# Value of strain along [110] under uniaxial stress giving a required transverse strain for TaAl2Ir (I-4m2)

At which strain along [110] under uniaxial stress does the transverse strain of TaAl2Ir (I-4m2) reach 0.866 %, within 0.080 %? Calculations with MACE-MPA-0 in MACE answer this. No settings other than -2.4, -1.2, +1.2 and +2.4 % are available for runs.

The search starts at +2.4 %, with a result of -0.839 %. So far the result is too low, and because a crystal that is stretched in one direction usually shrinks across it, the search moves to +1.2 %: -0.418 %. The last two runs, joined by a straight line, put the target at about -2.5 %. The run at -2.4 %, nearest available, gives 0.825 %. That is close enough to the target, so the search stops here.

Each run described above appears in the following table, in chronological order.

| strain (%) | transverse strain (%) |
|---|---|
| 2.4 | -0.839 |
| 1.2 | -0.418 |
| -2.4 | 0.825 |